The task is to find the biaxial strain in the (0001) plane that gives MgZn2In2O6 (R3m) a density of 5.556 g/cm³, to within 0.010 g/cm³. The runs use PBEsol in VASP. Calculations are available only at the following settings: 0, +0.8, +1.6 and +2.4 %.

At 0 %, the result is 5.678 g/cm³. So far the result is too high. It is known that stretching a crystal usually lowers its density. The search therefore continues with +0.8 % and obtains 5.627 g/cm³. The last two runs, joined by a straight line, point to about +1.91 %. The run at +1.6 %, the nearest setting, gives 5.577 g/cm³. Moving further in the same direction, to +2.4 %, gives 5.529 g/cm³. The search ends without a match. Settings +1.6 % and +2.4 % are neighbours, and their results enclose the target of 5.556 g/cm³, yet both miss the tolerance. Closest is +1.6 % at 5.577 g/cm³. Linear interpolation places the target near +1.95 %.